Among 11 crystals of space group Cm, we look for one whose longitudinal speed of sound comes to 6.15 km/s, allowing 0.20 km/s either way. We calculate the longitudinal speed of sound with PBEsol in Quantum ESPRESSO, one crystal at a time. The table below lists the mean atomic mass of each candidate, which is already known:

```
candidate,mean atomic mass (u)
ScAl3N4,23
La2ScAlO6,45
YSc2AlN4,33
AlIn2AsP2,66
CsRbTeSe4,95
Li4SiGeO6,19
Na4SiGeO6,24
Al2Se2S,49
Y2HfGeO7,49
In2Se2S,84
Ga2Se2S,66
```

Among crystals of space group Cm, a higher mean atomic mass mostly goes together with a lower longitudinal speed of sound, as earlier results show. This gives us a useful hint for choosing the next candidate.

1. Our first choice is YSc2AlN4, and the calculation gives 8.52 km/s.
2. The result is above the target. Moving to a higher mean atomic mass leads to AlIn2AsP2, whose mean atomic mass is 66 u. The calculation gives 5.07 km/s.
3. Too low, so next comes Al2Se2S with a lower mean atomic mass of 49 u, giving 4.12 km/s.
4. The result for Al2Se2S does not follow the rule of thumb and moves away from the target. So we should not rely on the mean atomic mass alone. The search continues. Since the value is too low, a crystal with a lower mean atomic mass is chosen next. This is La2ScAlO6, with 45 u, and it gives 6.19 km/s.

This matches the target of 6.15 km/s, so this crystal is the one we were looking for. The search took four runs.